Calculations with PET-OMAD-S, performed in UPET, were used to establish at which share of Cu replaced by Au the mean nearest-neighbour distance of ZnCu3 (P-6m2) came to 2.684 Å within a tolerance of 0.020 Å. Only the settings 0, 22.2, 44.4, 77.8 and 100 % were accessible to the calculations.

At 77.8 %, the initial calculation yielded 2.718 Å.

This was higher than the target. A single result did not show in which direction to move, so the calculation was repeated at 44.4 %, which gave 2.643 Å. Although the settings 44.4 % and 77.8 % were neighbours whose results enclosed the target of 2.684 Å, neither result fell within the tolerance. The nearest value, 2.718 Å, came from 77.8 %. A linear estimate between the two put the target at about 63 %.